At which pressure does the density of Ga2CuAuO4 (P-6m2) come to 8.679 g/cm³, give or take 0.020 g/cm³? We answer this with PBEsol runs in VASP. The available settings are limited to 0, 3, 6 and 9 GPa, and the answer must be sought among these.

The first run, at 3 GPa, gives 8.549 g/cm³.

6 GPa is the next setting to try, since the current value is too low and pressure raises the density. It comes out at 8.689 g/cm³.

This falls within the tolerance of the target, and the search ends after two runs.

Interpolated between runs, exactly 8.679 g/cm³ would come at roughly 5.79 GPa.